### Crystals that contain lead: search by shear modulus

Target: a shear modulus of 14 GPa ± 3 GPa, among 13 crystals that contain lead. Each shear modulus is calculated individually with MACE-MPA-0 in MACE 0.3.16.

The table lists the formation energy of each candidate, taken from earlier calculations.

| candidate | structure | formation energy (eV/atom) |
|---|---|---|
| SnPbCl4 | R-3m | -1.1946 |
| ZrHfPb2O6 | P4/mmm | -2.6211 |
| Ba2RuPbO6 | P4/mmm | -1.8271 |
| BaGe2PbO6 | P4/mmm | -1.8249 |
| ScPbO3 | cubic perovskite | -2.1312 |
| InPbSe2 | P4/mmm | -0.4871 |
| LuGaPb | Imma | -0.1726 |
| GeSn2Pb3 | Cm | 0.1833 |
| Pb6Te5Se | P-3m1 | -0.4519 |
| CaCu2PbSe4 | I-4 | -0.5580 |
| Ba4Sn5PbO15 | P4/mmm | -2.1643 |
| ZrSiGePbO8 | P2 | -2.0988 |
| LiPbIO | C2/m | -1.3371 |

Earlier results for crystals that contain lead show that those with a higher formation energy mostly have a lower shear modulus. This guides the choice of the next candidate. The first candidate is Ba4Sn5PbO15, with a shear modulus of 82 GPa. The result is above the target. We move to a higher formation energy and try LuGaPb (-0.1726 eV/atom), which gives 16 GPa. This is the crystal the search was looking for.